## Searching crystals that contain silicon for a target minimum direct gap

The target is a minimum direct gap of 6.43 eV, within 0.20 eV. There are 12 crystals that contain silicon to choose from. Candidates are calculated one by one, using PBE in Quantum ESPRESSO.

The mean nearest-neighbour distance of every candidate is known from earlier calculations. Here they are.

| candidate | mean nearest-neighbour distance (Å) |
|---|---|
| Zr3Si3N8 (P-6) | 1.84 |
| Zr3Si5C8 (P3m1) | 1.96 |
| SiO2 (Pna2_1) | 1.63 |
| RuSi (P2_13) | 2.39 |
| SiGeO4 (I-4) | 1.65 |
| ZnSiN2 (Pna2_1) | 1.83 |
| SiGePb2O8 (Pm) | 1.94 |
| Hf2TiSiO8 (Cmm2) | 1.91 |
| Ag6WSiO8 (R3) | 1.90 |
| TiSiPb2O6 (P4/mmm) | 2.04 |
| SiCO4 (C222_1) | 1.43 |
| SiSn (P3m1) | 2.59 |

The choice is guided by earlier results. In crystals that contain silicon, the mean nearest-neighbour distance and the minimum direct gap mostly move in opposite directions. A larger mean nearest-neighbour distance points to a smaller minimum direct gap. Zr3Si3N8 is calculated first. The result is 2.15 eV. The value is too low. The next crystal, SiCO4, has a smaller mean nearest-neighbour distance: 1.43 Å. It gives 6.41 eV. This crystal meets the target of 6.43 eV. The search is complete.